We ask which of 10 crystals of 5 elements has an effective electron mass of 0.373 mₑ, within 0.030 mₑ. We compute the effective electron mass for one candidate at a time with r2SCAN in VASP. We used structures relaxed previously with LDA.

The table gives the band gap of the candidates, taken from earlier calculations.

| candidate | structure | band gap (eV) |
|---|---|---|
| LaScAlInO6 | R3 | 3.60 |
| ZrTiCd2S2O4 | I4mm | 1.29 |
| Hf4TiSi2SnO16 | P-4m2 | 4.49 |
| LaScAlBiO6 | R3 | 3.41 |
| Cd2Hg3PbSe3S3 | P31m | 0.66 |
| GaInCd3GeO8 | Cm | 0.98 |
| LaLuScAlO6 | R3 | 5.27 |
| Sr2ZrSnS2O4 | I4/m | 3.36 |
| ZrHf2Si2SnO12 | C2 | 4.49 |
| AlGaIn2As2P2 | Pmm2 | 1.39 |

Previous results on crystals of 5 elements indicate that the effective electron mass is mostly larger where the band gap is larger. The search relies on this trend.

1. We start with LaLuScAlO6, which gives 2.987 mₑ.
2. Since the value is above the target, we try Cd2Hg3PbSe3S3, with a smaller band gap of 0.66 eV. This gives 0.096 mₑ.
3. Fitting a straight line to the last two results gives a band gap of about 1.10 eV. Of the candidates left, GaInCd3GeO8 lies closest with 0.98 eV. The calculation returns 0.209 mₑ.
4. A straight line through the last two results puts the target at a band gap of about 1.44 eV. Among the remaining candidates, AlGaIn2As2P2 comes nearest, at 1.39 eV. It gives 0.115 mₑ.
5. AlGaIn2As2P2 does not follow the trend. Its result moves away from the target, so the band gap is not the sole guide. The search goes on. Since the value is below the target, we try Sr2ZrSnS2O4, with a larger band gap of 3.36 eV. This gives 0.388 mₑ.

The search is complete after five runs, as this crystal meets the target within the tolerance.